## Which biaxial strain in the (001) plane gives SiGe (zinc blende) the wanted volume per atom

Search over the biaxial strain in the (001) plane for SiGe (zinc blende), target volume per atom 21.810 Å³, tolerance 0.040 Å³. Method PET-MAD-S 1.6, program UPET. Runs can be set up at -1.6, -0.8, 0, +0.8 and +1.6 %. Intermediate settings are not possible.

The first calculation, at 0 %, yields 21.407 Å³.

Current value: too low. Since stretching a crystal usually gives it more volume, the next setting is +1.6 %. Result: 21.785 Å³.

That meets the target 21.810 Å³ within tolerance. Search stopped after two runs.